The goal is to find the pressure at which the mean nearest-neighbour distance for AlIn4P5 (Imm2) comes to 2.4407 Å, within 0.0040 Å. I ran PBEsol calculations in CP2K at several settings. Keep in mind that runs are only possible at 0, 2, 4, 6 and 8 GPa, so the answer has to be one of those settings.

The first run, at 0 GPa, gives 2.4834 Å. The current value is too high, and pressure usually brings the atoms closer together. That makes 4 GPa the sensible next step. It gave 2.4419 Å. That sits within the tolerance of the target, so no further runs are needed. Total: two runs.